## Adjusting shear strain between [110] and [001] to reach a target band gap for AlSb (zinc blende)

To identify the shear strain between [110] and [001] giving a band gap of 2.016 eV (tolerance 0.007 eV) for AlSb (zinc blende), we performed TASK calculations in GPAW at several settings. Prior to these calculations, the geometries were optimised with HSE06. Runs are available at 0, +0.75, +1.5 and +2.25 % and at no other settings.

The initial setting of 0 % results in 2.151 eV.

Since the first run was made at an extreme setting and the value obtained was too high, the remaining settings all lie on one side. Of these, +0.75 % is the next, and it gives 2.115 eV.

The last two values, joined by a straight line, point to about +2.81 %. Since +2.25 % is the closest available setting, it was used next and gives 2.020 eV.

The target of 2.016 eV is met at +2.25 %, where the value is 2.020 eV. This required three runs in total.